For Al2In2BAs5 (Cm), the aim is to find the biaxial strain in the (001) plane at which the mean nearest-neighbour distance comes to 2.3382 Å, within 0.0010 Å, using PBEsol calculations in VASP. Within this work, runs are possible at -3, -2, -1 and 0 % and at no other settings.

A first run is made at 0 % and gives 2.3458 Å. It is known that stretching a crystal usually moves its atoms apart. With the present value too high, the next run therefore uses −2 %, which yields 2.3295 Å. Drawing a straight line through the last two results puts the target at about −0.9 %, so the next run is at −1 %, the nearest setting available. It gives 2.3378 Å. The tolerance is satisfied at this point, which concludes the search.